A volume per atom of 22.25 Å³, within 0.60 Å³, is the target of this search among 13 crystals that contain germanium. For each candidate, the volume per atom is obtained from a separate rev-vdW-DF2 calculation in CP2K.

Known values of the mean atomic mass for the candidates are collected in the table below.

```
candidate                   mean atomic mass (u)
IrGe (Pnma)                                  132
SiGe2 (Imma)                                  58
Ta3SiGe4 (P-43m)                             108
GeSnC8 (R3m)                                  29
GePb5C4 (R3m)                                116
HfTiSi3Ge (C2)                                64
Si2Ge3SnN8 (Pm)                               36
GeSnSe2 (Pmc2_1)                              87
CsGeBr3 (cubic perovskite)                    89
TiGeO3 (R-3)                                  34
Ti4PdPt3Ge4 (P-43m)                           98
GeSn2N4 (R3m)                                 52
Ge8Te4SeS3 (R-3m)                             79
```

Earlier results for crystals that contain germanium show that those with a higher mean atomic mass mostly have a larger volume per atom. This is used to guide the choice of candidates.

The search starts with GeSn2N4, which gives 12.81 Å³. This result is below the target, so a crystal with a higher mean atomic mass is taken next: Ti4PdPt3Ge4, whose mean atomic mass is 98 u. It gives 17.79 Å³. The last result falls short of the target. A candidate with a higher mean atomic mass is therefore calculated: GePb5C4 (116 u), which yields 22.40 Å³. This crystal is therefore accepted as the one looked for, and the search is concluded.